This memo describes a search among 10 crystals of space group P4/mmm that contain phosphorus for a crystal whose density is 4.91 g/cm³, within 0.20 g/cm³. Each candidate is calculated in turn with PBE in VASP 6.6.1.

Each candidate's mean atomic mass is already available and is shown in the table below.

```
candidate	mean atomic mass (u)
MgCuPI	61
Y2PS	60
GaP	50
MgCuPBr	50
Sc2PCl3	38
GaPt5P	154
Zn4P2S	51
TaNbP2	84
MgCuPCl	39
Al2AsP	40
```

Since earlier results for crystals of space group P4/mmm that contain phosphorus mostly pair a higher mean atomic mass with a higher density, the mean atomic mass of each candidate serves as a guide to its density.

The first candidate is MgCuPBr, and its density comes out at 4.37 g/cm³. That is too low. A candidate with a higher mean atomic mass is needed, so Zn4P2S (51 u) comes next and gives 4.67 g/cm³. The result is below the target. We therefore move to a crystal with a higher mean atomic mass, namely Y2PS (60 u), which gives 4.56 g/cm³. For Y2PS, the value moved away from the target rather than toward it. The mean atomic mass is therefore not all that counts, and the search goes on. Since the value is too low, the next choice is MgCuPI, with a higher mean atomic mass of 61 u. The result is 4.85 g/cm³. This crystal meets the requirement, and the search ends here.